We seek the biaxial strain in the (0001) plane at which Al2GaAs3 (P3m1) has a maximum zone-centre phonon frequency without LO shift of 380 cm⁻¹, to within 1 cm⁻¹. The maximum zone-centre phonon frequency without LO shift is calculated with PBEsol using VASP 6.6.1. Consider only -2.4, -1.2, 0, +1.2 and +2.4 %, since runs at any other setting are not possible here.

At 0 %, the calculation yields 369 cm⁻¹. This is too low. One run does not show which direction raises the value, so a second run is made at +2.4 %. It gives 361 cm⁻¹. From the last two runs, a linear estimate gives -3.3 %. The run at the nearest setting, -2.4 %, yields 380 cm⁻¹. The result is within the tolerance of the target value, so no further run is needed. The search took three runs.